**Searching among crystals that contain caesium for a chosen effective electron mass**

The task is to find, among 9 crystals that contain caesium, one whose effective electron mass equals 0.487 mₑ to within 0.010 mₑ. Candidates are calculated one after another with r2SCAN+D3(BJ), using GPAW.

Previous calculations have established the minimum direct gap of all the candidates, which are summarised in the table below.

```
candidate	structure	minimum direct gap (eV)
Cs2GeF6	Fm-3m	7.3
Cs2CdCl2F2	P4/mmm	4.5
CsPbI3	cubic perovskite	1.6
Cs2SiF6	Fm-3m	8.2
CsSnI2Br	P4/mmm	0.4
CsNaF2	P4/mmm	4.9
CsPbBr3	cubic perovskite	1.9
Cs2SnI4BrCl	I4mm	0.7
CsPbCl3	cubic perovskite	2.3
```

For crystals that contain caesium, earlier work suggests a general tendency: where the minimum direct gap is larger, the effective electron mass is mostly larger as well. The search makes use of this. The first candidate is CsNaF2, whose effective electron mass comes out as 0.534 mₑ. Since the value is too high, the next candidate should have a smaller minimum direct gap. Cs2CdCl2F2, with 4.5 eV, gives 0.487 mₑ. That matches the target of 0.487 mₑ, so this crystal is the one being looked for.